Determination of the biaxial strain in the (010) plane that gave NiGe (Pnma) the wanted volume per atom

The task was to find the biaxial strain in the (010) plane at which the volume per atom of NiGe (Pnma) reached 13.02 Å³, within 0.01 Å³. This was determined with AM05 calculations in VASP. Only the settings -0.8, 0, +0.8 and +1.6 % were available for runs.

The first run, at 0 %, gave 13.09 Å³.

Because stretching a crystal usually gives it more volume, and because the value so far was too high, the search continued with -0.8 %. This run gave 13.02 Å³.

This satisfied the target value, 13.02 Å³, within the tolerance. The search was stopped after two runs.